**Crystals that contain zirconium screened by formation energy**

Starting from 16 crystals that contain zirconium, candidates were calculated one by one with SevenNet-0 in SevenNet 0.13.0 to find one with a formation energy of -1.44 eV/atom, within 0.10 eV/atom. For each candidate, the mean nearest-neighbour distance from earlier calculations is given here.

\begin{tabular}{lr}
\hline
candidate & mean nearest-neighbour distance (Å) \\
\hline
Zr2P (P-62m) & 2.74 \\
Zr2SN (R-3m) & 2.40 \\
ZrTi3O8 (Immm) & 1.98 \\
ZrTi2GeO8 (I-4m2) & 1.85 \\
ZrHf2NbO8 (R3m) & 2.18 \\
LaZrFe4Si4 (C2/m) & 2.39 \\
ZrHfSe4 (P-4m2) & 2.75 \\
ZrVIrSi2 (I-4m2) & 2.48 \\
Sr2ZrNbO6 (I4/m) & 2.18 \\
ZrHfSi2 (P2\_1/m) & 2.60 \\
ZrHfAsC (P4/mmm) & 2.54 \\
Zr3O (P6\_322) & 2.29 \\
ZrSnPb2O6 (Cm) & 2.13 \\
Zr2SnPbO6 (R3m) & 2.11 \\
Zr3Ge3N8 (R3) & 1.92 \\
ZrSnO4 (I4\_1/a) & 2.04 \\
\hline
\end{tabular}

In earlier results for crystals that contain zirconium, those with a larger mean nearest-neighbour distance mostly also had a higher formation energy, and this trend guided the search.

The search started from ZrHfSe4, which gave -1.16 eV/atom.

The result was above the target, and the next candidate was chosen with a smaller mean nearest-neighbour distance. This was ZrHfSi2 (2.60 Å), which gave -0.89 eV/atom.

Against expectation from the mean nearest-neighbour distance, the result for ZrHfSi2 moved away from the target. The search continued with other candidates. To bring the value down, a smaller mean nearest-neighbour distance was needed. ZrVIrSi2, with a mean nearest-neighbour distance of 2.48 Å, came next and gave -0.78 eV/atom.

For ZrVIrSi2, the value moved the wrong way despite the rule of thumb, which showed that the mean nearest-neighbour distance was not the only factor. The search was continued. Being too high, this pointed to a crystal with a smaller mean nearest-neighbour distance. The choice was Zr3O, with 2.29 Å, and it gave -1.38 eV/atom.

After four runs, Zr3O gave -1.38 eV/atom, which met the target.